### Target volume per atom for PtSn2Se2S4 (P3m1): search over the pressure

The aim is to find the pressure at which PtSn2Se2S4 (P3m1) has a volume per atom of 19.7 Å³, to within 0.1 Å³. Calculations use LDA in VASP. The available settings are 0, 1, 2, 3 and 4 GPa. No other settings can be run.

The search begins at 0 GPa, which gives 21.0 Å³.

The value so far is too high. Since pressure lowers the volume per atom, the next setting is 2 GPa. It gives 20.0 Å³.

A straight line through the last two runs reaches the target at about 2.6 GPa. The nearest available setting is 3 GPa. It gives 19.7 Å³.

The target is met within the tolerance, and the search is complete.